Question: at which strain along [100] under uniaxial stress does the density of Si2GeC5 (Cm) reach 4.019 g/cm³, within 0.006 g/cm³? Calculations with MACE-MPA-0 in MACE answer it. The calculations can be done at -2, -1, 0, +1 and +2 % and at no other setting.

A first calculation at 0 % yields 4.044 g/cm³. Because stretching a crystal usually lowers its density and the current value is too high, the next setting to try is +1 %. This yields 4.015 g/cm³. That meets the tolerance, and the search stops after two runs. Exactly 4.019 g/cm³ lies at roughly +0.86 %, by interpolation between the runs.